At which thickness of a film with (10-10) faces does Li5Al4 (P-3m1) reach a mean nearest-neighbour distance of 2.6675 Å, within 0.0010 Å? Runs with PBEsol in GPAW 26.7.0 answer this. Only 3.8, 7.7, 11.5 and 15.4 Å are open for calculation.

Run 1: 15.4 Å, result 2.6967 Å.
Run one sat at the edge of the available settings and came out too high. With one side left to search, 7.7 Å is next. Result: 2.6848 Å.
Moving further in the same direction, to 3.8 Å: 2.6671 Å.
This is within tolerance of the target, so the search ends.

For reference, the full sequence of runs is collected in the following table.

```
thickness (Å)  mean nearest-neighbour distance (Å)
15.4                                        2.6967
7.7                                         2.6848
3.8                                         2.6671
```